The 11 crystals of space group P4/mmm are searched for an elastic constant C11 of 229 GPa, within 10 GPa, by calculating one candidate at a time with MACE-MPA-0 in MACE. Earlier calculations provide the mean nearest-neighbour distance of every candidate, listed below.

| candidate | mean nearest-neighbour distance (Å) |
|---|---|
| FeCu | 2.5021 |
| LiInO | 2.1684 |
| NiAgPt2 | 2.7505 |
| Fe4Co3Ni | 2.4670 |
| TaNbN2 | 2.2241 |
| SrEuTi2O6 | 2.1321 |
| TaNb2WC4 | 2.2313 |
| Cs2AuBiI6 | 3.2645 |
| Sc2PtIr | 2.8134 |
| Y2PCl3 | 2.7093 |
| NbAlCo2 | 2.5270 |

In earlier results for crystals of space group P4/mmm, the elastic constant C11 is mostly lower where the mean nearest-neighbour distance is larger. Candidates are chosen accordingly.

For TaNbN2, the first candidate, the elastic constant C11 is 401 GPa.

Too high. Next is NbAlCo2, whose mean nearest-neighbour distance is larger at 2.5270 Å, giving 299 GPa.

A straight line through the last two points calls for a mean nearest-neighbour distance of about 2.7349 Å. NiAgPt2, whose mean nearest-neighbour distance is 2.7505 Å, comes nearest and gives 226 GPa.

With the result inside the tolerance of the target, this crystal is the one sought. The search took three runs.